Which of 11 crystals that contain tellurium has a mean nearest-neighbour distance of 2.701 Å, within 0.050 Å? The mean nearest-neighbour distance is calculated with CHGNet 0.3.0 in the chgnet package, one candidate at a time.

Each candidate's mean atomic mass is known from the start and appears in the following table.

```json
[
  {"candidate": "Sc2AsTe (R-3m)", "mean atomic mass (u)": 73.11},
  {"candidate": "Ba2TeSe (P4/nmm)", "mean atomic mass (u)": 120.31},
  {"candidate": "ZnCdTe2 (P3m1)", "mean atomic mass (u)": 108.25},
  {"candidate": "MgCdTe2 (R3m)", "mean atomic mass (u)": 97.98},
  {"candidate": "Al2CdTe4 (I-4)", "mean atomic mass (u)": 96.68},
  {"candidate": "MgCdTeS (R3m)", "mean atomic mass (u)": 74.09},
  {"candidate": "MoTe2O9 (Cmmm)", "mean atomic mass (u)": 41.26},
  {"candidate": "RbSmTe2 (R-3m)", "mean atomic mass (u)": 122.76},
  {"candidate": "NaSbTe2 (R-3m)", "mean atomic mass (u)": 99.99},
  {"candidate": "Fe3TeO6 (R3)", "mean atomic mass (u)": 39.11},
  {"candidate": "Li3Fe3TeO8 (R-3m)", "mean atomic mass (u)": 29.60}
]
```

For crystals that contain tellurium, previous results suggest a simple guide: where the mean atomic mass is higher, the mean nearest-neighbour distance is mostly larger as well. The candidates are picked with this in mind. The search starts with MgCdTe2, which gives 2.824 Å. Because this is too high, we try MgCdTeS, which has a lower mean atomic mass (74.09 u), and obtain 2.616 Å. Since the result lies below the target, we turn to a crystal with a higher mean atomic mass. This is Al2CdTe4, at 96.68 u, and it gives 2.686 Å. This crystal is the one that was looked for, so the search ends here.